The mean nearest-neighbour distance of MgSe (rock salt) is to be brought to 2.7870 Å, within 0.0020 Å, by a suitable choice of biaxial strain in the (111) plane. The calculations use PBE in Quantum ESPRESSO. Runs are possible at -1.2, 0, +1.2 and +2.4 %, and not at any setting in between.

The first run, at -1.2 %, gives 2.7381 Å.
Here the value is too low, and stretching a crystal usually moves its atoms apart. This points to 0 % as the next setting, which yields 2.7539 Å.
The last two results, joined by a straight line, reach the target at about +2.5 %. A run at +2.4 %, the nearest setting, gives 2.7862 Å.
The target, 2.7870 Å, is reached within the tolerance, so the search ends.